Search among crystals that contain selenium for a target minimum direct gap

To identify a crystal with a minimum direct gap of 0.66 eV (tolerance 0.05 eV) among 13 crystals that contain selenium, candidates were calculated sequentially with PBE+D3(BJ) in GPAW. Values of formation energy for each candidate, from earlier calculations, are listed below.

| candidate | structure | formation energy (eV/atom) |
|---|---|---|
| Zn2SeS | P-4m2 | -0.7627 |
| ScInTeSe2 | R3m | -0.9457 |
| Mo2Se3S | C2/m | -0.7647 |
| WMoSe4 | Pmma | -0.6246 |
| ZrHfSnSe6 | P3m1 | -1.0170 |
| TiSn4Se2S8 | P3m1 | -0.6587 |
| W2SeS3 | P2/m | -0.8620 |
| ZnSnTeSe | R3m | -0.2566 |
| PtSn2Se4S2 | Cm | -0.4243 |
| Sc2TeSeS | R3m | -1.6037 |
| Hf2SnSe3S3 | Cm | -1.1163 |
| BiSbTeSe2 | P2/m | -0.2501 |
| BiSbSe2Cl2 | P2_1/m | -0.6616 |

Earlier results for crystals that contain selenium show that those with a higher formation energy mostly have a smaller minimum direct gap. This guides the choice of candidates. Starting with Zn2SeS, the result is 1.65 eV. Above target. Next is BiSbTeSe2, with a higher formation energy (-0.2501 eV/atom). Result: 0.31 eV. The linear estimate is a formation energy of about -0.3840 eV/atom. Among the candidates not yet calculated, PtSn2Se4S2 is closest with -0.4243 eV/atom. It gives 0.89 eV. Fitting a straight line to the last two points, the target corresponds to a formation energy near -0.3552 eV/atom. ZnSnTeSe, at -0.2566 eV/atom, is the nearest candidate left and yields 0.74 eV. The search ends without a match. Based on the results so far and the selection rule, the wanted crystal should have a formation energy between -0.2566 eV/atom and -0.2501 eV/atom, but none of the remaining candidates falls in that range. The closest result was that of ZnSnTeSe, at 0.74 eV.